The question for this part of the work was at what biaxial strain in the plane normal to [001] the volume per atom of AlN (wurtzite) comes to 10.49 Å³, within 0.02 Å³. We answered it with r2SCAN calculations in the unnamed plane-wave code. Only the settings -0.89, 0, +0.63 and +2.36 % were available for runs, and no values between them have been computed.

Our starting point was +2.36 %, where the calculation gave 10.75 Å³. Since stretching a crystal usually gives it more volume, and the value found so far was too high, the search shifted to +0.63 %, where the result was 10.50 Å³. Since this is within the tolerance, the search was complete.